Using PET-OMAD-S in UPET, we calculate the linear thermal expansion coefficient at 300 K of 10 crystals of space group Pm-3n one by one until one reaches 19.31 ×10⁻⁶/K within 0.10 ×10⁻⁶/K.

For each candidate, the Debye temperature from earlier calculations is listed below.

| candidate | elastic Debye temperature (K) |
|---|---|
| Al3Pt | 360.56 |
| V3Sb | 446.86 |
| AlMo3 | 523.77 |
| Nb3Sb | 379.50 |
| GaMo3 | 471.47 |
| Nb3Rh | 361.93 |
| Ti3Pt | 381.01 |
| Cr3Si | 705.90 |
| Mo3Si | 527.17 |
| V3Si | 542.59 |

The choice is guided by earlier results for crystals of space group Pm-3n: there, a higher Debye temperature mostly means a smaller linear thermal expansion coefficient at 300 K.

The first candidate is Nb3Rh, with a linear thermal expansion coefficient at 300 K of 7.41 ×10⁻⁶/K. This is too low, so next is a crystal with a lower Debye temperature: Al3Pt, with 360.56 K. It gives 19.26 ×10⁻⁶/K. The target of 19.31 ×10⁻⁶/K is met, and the search ends with this crystal.